Among 13 crystals of three elements, we want one whose maximum zone-centre phonon frequency without LO shift comes to 403.03 cm⁻¹, within 20.00 cm⁻¹. Calculations run one candidate at a time with RPBE in SIESTA. For each candidate, the mean nearest-neighbour distance from earlier calculations is as follows.

| candidate | mean nearest-neighbour distance (Å) |
|---|---|
| NaYO2 (I4_1/amd) | 2.32 |
| Ga3Sb2As (Imm2) | 2.61 |
| TaSiC2 (P-4m2) | 1.99 |
| HfNbC2 (P4/mmm) | 2.29 |
| PdPtBr8 (Imm2) | 2.51 |
| Ti2SiGe (C2/m) | 2.64 |
| SnSiO4 (Cmmm) | 1.87 |
| HfMoN2 (P-3m1) | 2.24 |
| PdPtCl8 (Imm2) | 2.34 |
| BaNbO3 (cubic perovskite) | 2.25 |
| ZrSiS (P4/nmm) | 2.63 |
| KSbO2 (R-3m) | 2.54 |
| Li2AgSn (F-43m) | 2.90 |

In earlier results for crystals of three elements, the ones whose mean nearest-neighbour distance is larger mostly have a maximum zone-centre phonon frequency without LO shift that is lower, so the mean nearest-neighbour distance is a useful guide here. The search begins with ZrSiS. Its maximum zone-centre phonon frequency without LO shift is 337.37 cm⁻¹. That is too low, so a crystal with a smaller mean nearest-neighbour distance is next: PdPtBr8, whose mean nearest-neighbour distance is 2.51 Å. It gives 220.98 cm⁻¹. The result for PdPtBr8 moved away from the target, against the rule of thumb, so the mean nearest-neighbour distance is clearly not all that counts. We carry on with the search. To bring the value up, I turned to a crystal with a smaller mean nearest-neighbour distance. That was HfMoN2, at 2.24 Å, which gave 515.20 cm⁻¹. From a straight line through the last two results, the target lies at a mean nearest-neighbour distance of about 2.34 Å. The best match left is PdPtCl8, with 2.34 Å, and it gives 335.56 cm⁻¹. Drawing a straight line through the last two points, the target should sit at a mean nearest-neighbour distance near 2.30 Å. The closest remaining candidate is HfNbC2 at 2.29 Å, which gives 602.51 cm⁻¹. Being too high, this points towards a larger mean nearest-neighbour distance. The candidate NaYO2, with a mean nearest-neighbour distance of 2.32 Å, gives 397.09 cm⁻¹. That matches the target of 403.03 cm⁻¹, and the search ends after six runs.